## Crystals of space group R3m that contain gold with a target volume per atom: a computational search

Among 11 crystals of space group R3m that contain gold, we seek one with a volume per atom of 16.60 Å³ within 0.40 Å³. The volume per atom is calculated for one candidate at a time with PET-OMAD-S in UPET.

The mean atomic mass of each candidate, already known, is listed below.

| candidate | mean atomic mass (u) |
|---|---|
| AuBiTeSe | 153 |
| InAuTe2 | 142 |
| In3Au2Bi | 158 |
| GaAuTeSe | 118 |
| MgTiAu2Ge2 | 102 |
| AuSbTe2 | 143 |
| Li4AlAu2Pb | 82 |
| InAgAu | 140 |
| Li2Au | 70 |
| GaAuNCl | 79 |
| In3Au2Sn | 143 |

As earlier results for crystals of space group R3m that contain gold show, candidates whose mean atomic mass is higher usually have a volume per atom that is larger as well. The search is steered by this trend.

The search starts with In3Au2Sn, which gives 23.63 Å³.

This result is too high, so a crystal with a lower mean atomic mass is chosen next: MgTiAu2Ge2, with a mean atomic mass of 102 u. It gives 18.82 Å³.

The linear estimate based on the preceding two results gives a mean atomic mass of roughly 83 u. We therefore calculate Li4AlAu2Pb (82 u), the closest remaining candidate, and obtain 16.27 Å³.

Its result meets the target of 16.60 Å³, so this is the crystal that was looked for.